Which of 10 films that contain tellurium has a band gap of 2.47 eV, within 0.08 eV? We calculate the band gap one candidate at a time with PBEsol in VASP. For each candidate, the mean nearest-neighbour distance from earlier calculations is as follows.

```
candidate        crystal structure                    film  mean nearest-neighbour distance (Å)
Cd3TeSeS(100)                 Imm2                   8.7 Å                                2.575
Zn3Te2Se(100)                 Imm2                   4.2 Å                                2.442
MgCdTeS(11-20)                P3m1                   8.6 Å                                2.509
Pb5Te4Se(11-20)               R-3m                   6.8 Å                                3.069
LaAlTe3(100)                 I-4m2                   4.4 Å                                2.776
LaTe(001)                rock salt                   6.4 Å                                3.187
V2Te2S(11-20)                P-6m2                   5.6 Å                                2.376
ZnCdTeSe(110)                    –  9 Å, Se at the surface                                2.528
Pb2TeSe(010)                     –  8 Å, Se at the surface                                3.006
PdTe2(10-10)             CdI2 type                   7.0 Å                                2.631
```

Earlier results for films that contain tellurium show that those with a larger mean nearest-neighbour distance mostly have a smaller band gap, which helps choose where to look next. The first candidate is LaTe(001), and its band gap comes out as 0.00 eV. Too low a value calls for a smaller mean nearest-neighbour distance. The candidate Zn3Te2Se(100), with 2.442 Å, is calculated next and gives 2.42 eV. So this is the one, and no further candidates need checking.